At which biaxial strain in the (0001) plane does the maximum zone-centre phonon frequency without LO shift of YAuO2 (P6_3/mmc) reach 649.5 cm⁻¹, within 0.5 cm⁻¹? Calculations with PBE in Quantum ESPRESSO 7.5 answer this. Only the values -1.5, 0, +1.5 and +3 % can be sampled in the calculations.

We start at 0 %. The result is 657.1 cm⁻¹.

The value is too high. With one run, the direction is not yet known. A second run at +3 % gives 649.8 cm⁻¹.

The value is within the tolerance. No further runs are needed. The search took two runs.